### Target mean nearest-neighbour distance of W2C (P-31m): determination of the biaxial strain in the (0001) plane

Target: a mean nearest-neighbour distance of 2.093 Å for W2C (P-31m), within 0.001 Å, set by biaxial strain in the (0001) plane. Runs use r2SCAN in GPAW 26.7.0. The choice of setting is restricted to -2.25, -1.5, -0.75 and 0 %.

Starting at 0 % gives 2.100 Å.

So far the value is too high, and stretching a crystal usually moves its atoms apart. This points to -1.5 %, which gives 2.088 Å.

A straight line through the last two runs reaches the target at about -0.88 %. The nearest available setting, -0.75 %, gives 2.093 Å.

The target 2.093 Å is met within the tolerance, which ends the search after three runs.